Find the strain along [110] under uniaxial stress at which Al4Ni3Pt (P4/mmm) has a volume per atom of 12.23 Å³, within 0.01 Å³. The runs use PBEsol in Quantum ESPRESSO 7.5. The available settings are limited to -4.5, -3, -1.5 and 0 %.

Run 1, at 0 %, gives 12.38 Å³. With the value too high and given that stretching a crystal usually gives it more volume, the search moves to -1.5 %. Result: 12.32 Å³.

The last step went the right way but not far enough, so the next run is at -4.5 %, further on. It gives 12.23 Å³. This is within the tolerance, and the search stops here, after three runs.